For BN (wurtzite), the strain along [0001] under uniaxial stress is adjusted until the Poisson's ratio comes to 0.1227, within 0.0010. The Poisson's ratio is calculated with PBEsol in Quantum ESPRESSO 7.5. Runs are available only at 0, +1.2, +2.4 and +3.6 %.

At +2.4 %, the first run gives 0.1087.

The value falls short of the target. With only one run the direction is unclear. At 0 %, the second run gives 0.1225.

This value lies close enough to the target of 0.1227. The search is complete.